Target: a mean nearest-neighbour distance of 3.0482 Å for Bi4Sb2Te9 (C2/m), within 0.0008 Å. Variable: strain along [010] under uniaxial stress. Method: PBE+D3(BJ) in VASP. Only the following settings are available: -4.5, -3, -1.5 and 0 %.

Start at 0 %. Result: 3.0649 Å. Because stretching a crystal usually moves its atoms apart and the current value is too high, the next setting to try is −3 %. This yields 3.0542 Å.

From the last two runs, a straight line puts the target at about −4.7 %. At −4.5 % the value is 3.0481 Å. This lies within the tolerance. The search ends.